Using r2SCAN in the unnamed plane-wave code, we work through 10 crystals of space group I-4, one at a time, in search of a minimum direct gap of 6.1 eV within 0.1 eV. For each candidate, the formation energy is already known from earlier calculations:

| candidate | formation energy (eV/atom) |
|---|---|
| InCu2BS4 | −0.54 |
| InAu2BS4 | −0.29 |
| Li2GaInS4 | −1.18 |
| CsAs4F13 | −2.40 |
| CuAg2PS4 | −0.31 |
| NaGa2AgTe4 | −0.51 |
| InAg2BS4 | −0.47 |
| AlCu2BS4 | −0.72 |
| InPS4 | −0.52 |
| In2CuAgS4 | −0.62 |

The choice follows a trend from earlier results for crystals of space group I-4: where the formation energy is higher, the minimum direct gap is mostly smaller. The search starts at CuAg2PS4, whose minimum direct gap is 1.6 eV. We continue with CsAs4F13, whose formation energy is lower at −2.40 eV/atom, because the last result is too low. This yields 6.1 eV. This crystal meets the target of 6.1 eV, and the search stops.